# ZrHfO4 (P-4m2): choice of biaxial strain in the (001) plane for a target density

The target is a density of 8.384 g/cm³ for ZrHfO4 (P-4m2), with a tolerance of 0.020 g/cm³. The setting varied is biaxial strain in the (001) plane. Each run is a PBE calculation in CP2K. The choice of setting is limited to -1.6, -0.8, 0, +0.8 and +1.6 %.

Starting at 0 % gives a value of 8.181 g/cm³.

A value that is too low calls for a change of setting. It is known that stretching a crystal usually lowers its density. This points to −1.6 %. With −1.6 %, the value is 8.387 g/cm³. That is within the allowed distance from 8.384 g/cm³. The search is complete.